The aim is to find the strain along [010] under uniaxial stress that brings the volume per atom of WMo2S6 (Cm) to 17.236 Å³, within 0.010 Å³. This is done by a sequence of calculations with PBE+D3(BJ) in VASP. The settings open to calculation are restricted to -1.5, -0.75, 0, +0.75 and +1.5 %.

The first run, at +0.75 %, gives 17.313 Å³. The value obtained so far is too high. Since stretching a crystal usually gives it more volume, the next run is made at −0.75 %, which gives 17.165 Å³. If the last two runs are joined by a straight line, the target is reached at about −0.03 %. The nearest setting that can be used is 0 %, where the value is 17.240 Å³. Since this falls within the tolerance, the search is complete, three runs having been made.